## Screening crystals of space group P-3m1 for a target density

We search 13 crystals of space group P-3m1 for one with a density of 8.10 g/cm³, give or take 0.20 g/cm³, running rev-vdW-DF2 in VASP for one candidate at a time. The table below gives the mean atomic mass, known in advance, for each candidate.

| candidate | mean atomic mass (u) |
|---|---|
| In2PN | 69 |
| V3SnSe8 | 75 |
| AlAg | 67 |
| VSn2S6 | 53 |
| Al2Ge2Se5 | 66 |
| Fe2Ge2O5 | 37 |
| HfTaSe4 | 113 |
| TiPtSe4 | 93 |
| Hf2VSe6 | 98 |
| Cr2Ge2O5 | 37 |
| MgB2H8 | 5 |
| NbPt2Se6 | 106 |
| Hf2TiSe6 | 98 |

Among crystals of space group P-3m1, a higher mean atomic mass mostly goes with a higher density, according to earlier results. The search uses this to pick candidates.

In2PN goes first, with a density of 6.71 g/cm³.

The result lies below the target. Next is TiPtSe4, whose mean atomic mass is higher (93 u), and it yields 7.19 g/cm³.

We need a higher value and turn to NbPt2Se6, with a higher mean atomic mass of 106 u. It returns 8.17 g/cm³.

The result meets the target of 8.10 g/cm³, so this crystal is the answer.